**Finding the biaxial strain in the (0001) plane that gives Co2Ir (CdI2 type) a set maximum atomic spin moment**

The biaxial strain in the (0001) plane is sought at which the maximum atomic spin moment of Co2Ir (CdI2 type) comes to 1.53 μB (tolerance 0.01 μB). Method: LDA (VWN) in FLEUR MaX-R8.1. All structures had been relaxed with PBEsol first. Only the settings -1, 0, +1 and +2 % are available for runs.

At 0 %: 1.56 μB. This is too high. To find the direction, a second run at +2 % gives 1.61 μB. Drawing a straight line through the last two results gives roughly -1.2 %. The closest setting, -1 %, yields 1.53 μB. This is within the tolerance of the target, so the search ends.